**Screening crystals that contain potassium for a required maximum zone-centre phonon frequency without LO shift**

The task is to find which of 8 crystals that contain potassium has a maximum zone-centre phonon frequency without LO shift of 1382.90 cm⁻¹, within 50.00 cm⁻¹. The maximum zone-centre phonon frequency without LO shift is computed with PBEsol in CP2K, one candidate at a time.

The table below lists the mean nearest-neighbour distance of each candidate, taken from earlier calculations.

```
candidate         mean nearest-neighbour distance (Å)
KLaTi2O6 (Fm-3m)                               2.1079
K3IBr2 (P-6m2)                                 3.3462
K4CdAsP (R3m)                                  2.9461
K2SrC2O6 (R-3m)                                1.6975
K2ZnC2O6 (R-3m)                                1.6376
RbK3Se2 (P6/mmm)                               3.4341
KNbO3 (P4mm)                                   2.1027
KBrO3 (R3m)                                    1.9420
```

We rely on a trend seen earlier for crystals that contain potassium: where the mean nearest-neighbour distance is larger, the maximum zone-centre phonon frequency without LO shift is mostly lower. This helps decide which candidate comes next. We start with K3IBr2. It gives 155.91 cm⁻¹. To bring the value up toward the target, we try a smaller mean nearest-neighbour distance. K2ZnC2O6, at 1.6376 Å, gives 1383.65 cm⁻¹. This crystal falls within the tolerance of the target, so the search ends with it.